The task is to find, among 10 crystals of space group P3m1, a crystal whose elastic constant C13 lies within 8.00 GPa of 37.85 GPa. Candidates are calculated one after the other with PET-OMAD-S in UPET. Earlier calculations provide the mean nearest-neighbour distance for every candidate, as listed in the table.

| candidate | mean nearest-neighbour distance (Å) |
|---|---|
| TaW2MoN4 | 1.9655 |
| TaMoN | 2.1192 |
| KAu3IN | 2.3890 |
| Ga3AsP2 | 2.3670 |
| Ag9Au5 | 2.8537 |
| Y3Sc2InSb6 | 2.9787 |
| ZnPbSeS | 2.4880 |
| Al2Ga2SbP3 | 2.4006 |
| AlIn2N3 | 2.0281 |
| ZrTa2MoC2 | 2.1732 |

Since earlier results for crystals of space group P3m1 show that those with a larger mean nearest-neighbour distance mostly have a lower elastic constant C13, the mean nearest-neighbour distance of each candidate offered a guide to where its elastic constant C13 would lie.

1. Starting with AlIn2N3, the calculation gives 90.08 GPa.
2. The result is too high. Turning to a larger mean nearest-neighbour distance, the next candidate is ZrTa2MoC2 (2.1732 Å), which gives 127.71 GPa.
3. Contrary to the rule of thumb, ZrTa2MoC2 lies further from the target, which shows that the mean nearest-neighbour distance alone does not decide the result. The search goes on. With the value too high, a candidate with a larger mean nearest-neighbour distance follows. ZnPbSeS, whose mean nearest-neighbour distance is 2.4880 Å, gives 28.10 GPa.
4. A straight line through the last two results puts the target at a mean nearest-neighbour distance of about 2.4572 Å. Of the candidates left, Al2Ga2SbP3 comes nearest (2.4006 Å), and it gives 33.49 GPa.

With this, the search has found the crystal it was looking for after four runs.